Among 10 crystals of three elements, one with a density of 6.8 g/cm³, within 0.1 g/cm³, was sought by calculating candidates in sequence with VASP 6.6.1 and PBEsol. Below, each candidate is listed with its mean atomic mass, which is already known.

```
candidate,structure,mean atomic mass (u)
La2Br3Cl3,Pm,78
Sr10Si3Ge3,F222,74
VNiP,half-Heusler,47
InCdGe,half-Heusler,100
Mg3CdF8,Cmmm,28
ZrSn2N4,R3m,55
AlTlCu,Fmmm,98
ScCoH2,Pmmm,26
Li4PH,I4_1/a,10
La2Zr2O7,Fd-3m,52
```

The choice was guided by earlier results for crystals of three elements, in which a higher mean atomic mass mostly came with a higher density. I began with Mg3CdF8, which gave 3.9 g/cm³. As the result was below the target, the next candidate needed a higher mean atomic mass. Sr10Si3Ge3, with 74 u, gave 3.9 g/cm³. To bring the value up, I chose InCdGe, whose mean atomic mass is higher at 100 u. Its result was 6.8 g/cm³. That places the crystal within the tolerance, and the search among the candidates ended there.